This search looks for the biaxial strain in the (0001) plane at which MgSiO3 (R-3) reaches a density of 3.677 g/cm³, within 0.020 g/cm³. I ran the calculations with r2SCAN in GPAW 26.7.0. I can only run calculations at the following settings: -3, -1.5, 0, +1.5 and +3 %.

Starting point: 0 %, result 3.775 g/cm³. So far the result is too high. It is known that stretching a crystal usually lowers its density. On that basis I continued with +1.5 %, which gave 3.688 g/cm³. The result lies within the tolerance of the target, so no further runs are needed.